We determine the pressure at which W2Mo2Se5S3 (P3m1) has a lattice parameter c of 23.4220 Å. The tolerance is 0.0500 Å. Calculations use PET-OMAD-S+D3(BJ) as implemented in UPET 0.3.1. Calculations are available only at 0, 2, 4, 6 and 8 GPa.

We begin with 0 GPa, which gives 24.3197 Å. The current result is too high. It is known that pressure usually shortens the lattice parameters. This points to 4 GPa, which yields 23.6923 Å. A linear estimate places the target near 5.7 GPa. The closest available setting is 6 GPa. The run gives 23.4569 Å. The search is complete after three runs, as this result lies within the tolerance.